Search over biaxial strain in the (001) plane for a target Fermi velocity of FeCoNiPd (P2/m)

This search looked for the biaxial strain in the (001) plane that brought the Fermi velocity of FeCoNiPd (P2/m) to 3.116 ×10⁵ m/s, within 0.007 ×10⁵ m/s, using PBEsol calculations in GPAW. The calculations could be set up only at the following settings: -0.5, 0, +0.5 and +1 %.

The first calculation was done at 0 % and gave 3.203 ×10⁵ m/s. The result lay above the target, and a second point was needed to find the direction. At -0.5 % the value was 3.249 ×10⁵ m/s. A straight line through the last two runs reached the target at about +0.95 %. The nearest available setting was +1 %, which gave 3.114 ×10⁵ m/s. This met the target within the tolerance. In all, three runs were made.

All runs described above are listed below in the order in which they were carried out.

<table>
<tr><th>strain (%)</th><th>mean Fermi velocity (×10⁵ m/s)</th></tr>
<tr><td>0</td><td>3.203</td></tr>
<tr><td>-0.5</td><td>3.249</td></tr>
<tr><td>1</td><td>3.114</td></tr>
</table>